This section asks one question. What pressure gives Ta3NbRu4 (Pmmm) a density of 13.69 g/cm³, within 0.02 g/cm³? Runs with r2SCAN in VASP settle it. Only the settings 0, 1.5, 3 and 6 GPa are available for runs.

At 0 GPa, the first run yields 13.61 g/cm³. The value so far is too low. It is known that pressure raises the density. The next run therefore used 1.5 GPa and gave 13.68 g/cm³. The result lies within the tolerance. No further runs are needed.